Finding a crystal with a chosen maximum zone-centre phonon frequency without LO shift among crystals that contain aluminium

Target: a maximum zone-centre phonon frequency without LO shift of 701.2 cm⁻¹, within 20.0 cm⁻¹. Candidates: 8 crystals that contain aluminium. I calculate them one by one with PW91, in VASP. Each candidate with its known mean atomic mass:

| candidate | structure | mean atomic mass (u) |
|---|---|---|
| ScAlN2 | P4/mmm | 24.99 |
| YAl3 | Fm-3m | 42.46 |
| AlN | zinc blende | 20.49 |
| AlSb | zinc blende | 74.37 |
| AlRu | CsCl type | 64.03 |
| Al2O3 | R3m | 20.39 |
| AlGaSbAs | P3m1 | 73.35 |
| NbMnAlCo | F-43m | 58.44 |

Among crystals that contain aluminium, a higher mean atomic mass has mostly gone with a lower maximum zone-centre phonon frequency without LO shift in earlier results. This guides my choice. Starting with AlRu: 304.5 cm⁻¹. That is below the target. Next is AlN, with a lower mean atomic mass of 20.49 u. Result: 638.3 cm⁻¹. Below target. The next choice is Al2O3, with a lower mean atomic mass of 20.39 u, giving 827.5 cm⁻¹. I made three runs in total and found nothing. Judging by those results and the search rule, the wanted mean atomic mass lies between 20.39 u and 20.49 u. I have no untried candidate there. The closest I got was 638.3 cm⁻¹, for AlN.